Here we look for the biaxial strain in the (001) plane at which the mean nearest-neighbour distance of NbIr2RuO8 (Cmm2) equals 1.9661 Å, within 0.0006 Å, based on PBEsol calculations in VASP. Runs are available only at the following settings: -1, -0.5, 0, +0.5 and +1 %.

The first run, at 0 %, gives 1.9694 Å. The value so far is too high. Since stretching a crystal usually moves its atoms apart, the next setting to try is -1 %, and it gives 1.9629 Å.

A linear estimate based on the last two runs suggests -0.51 %. Since -0.5 % is the nearest setting available, that is where the next run goes. It gives 1.9661 Å. The result lies within the tolerance, and the search is finished.